The target is a volume per atom of 11.04 Å³ for GeSiC2 (P-4m2), with a tolerance of 0.01 Å³, and the setting to be varied is the strain along [001] under uniaxial stress. The calculations are done with PBEsol in VASP 6.6.1. It should be kept in mind that the runs are restricted to the settings -1, -0.5, 0, +0.5 and +1 %.

The initial run is made at 0 % and gives 11.09 Å³. So far the value is too high. Since stretching a crystal usually gives it more volume, the next setting should lie on the side that corrects this, and -0.5 % was chosen. It gave 11.07 Å³. By a linear estimate from the two most recent runs, the target lies at about -1.25 %. The calculation at the nearest available setting, -1 %, gives 11.04 Å³. This is close enough to the target to end the search, which took three runs in total.